We have 10 crystals of space group P2_1/c and want the one whose band gap is 6.7 eV, give or take 0.1 eV. Using rVV10 in the unnamed code, we compute the band gap candidate by candidate. The mean atomic mass is already known for every candidate, as listed below.

\begin{tabular}{lr}
\hline
candidate & mean atomic mass (u) \\
\hline
SiS2 & 31 \\
ZnH10C10N2Cl4 & 14 \\
CaH6C2 & 8 \\
SiTe2 & 94 \\
PdSeS & 72 \\
C5Br4 & 42 \\
ZnGe2H6 & 24 \\
ZrSe2 & 83 \\
HC2 & 8 \\
H3CF & 7 \\
\hline
\end{tabular}

The choice is guided by earlier results for crystals of space group P2_1/c, in which those with a higher mean atomic mass mostly have a smaller band gap.

First up is ZnGe2H6, with a band gap of 2.3 eV. Below the target, so we choose H3CF, whose mean atomic mass of 7 u is lower, and obtain 6.7 eV. This crystal meets the target, and we stop after two runs.